The task: find the share of S replaced by Te at which NbW3Se4S4 (single layer) has a lattice parameter b of 11.824 Å, to within 0.030 Å. Each run is a SevenNet-l3i5 calculation in SevenNet. The choice is limited to 0, 25, 50, 75 and 100 %, the only settings at which runs can be made.

We start at 25 % and get 11.545 Å.

We are too low, and a single run says nothing about the direction. So we also run at 75 %, which gives 11.835 Å.

That is close enough to the target of 11.824 Å, and we are done after two runs.